Using LDA in GPAW, we search for the biaxial strain in its plane at which the band gap of SnSb2Te4 (single layer) lies within 0.010 eV of 0.692 eV. Before these calculations, the structures were relaxed with PBEsol, a different method. In this exercise the calculations can be carried out only at the settings -1.5, 0, +1.5 and +3 %, so the answer must be chosen from among these values.

Our first run is made at 0 %, and it gives 0.645 eV. This is too low, and a single run does not tell us which way to go, so we make a second run at +3 %. It gives 0.401 eV. The last step went the wrong way, so we try −1.5 %, on the other side. This gives 0.691 eV. Since this is close enough to the target of 0.692 eV, no further runs are needed.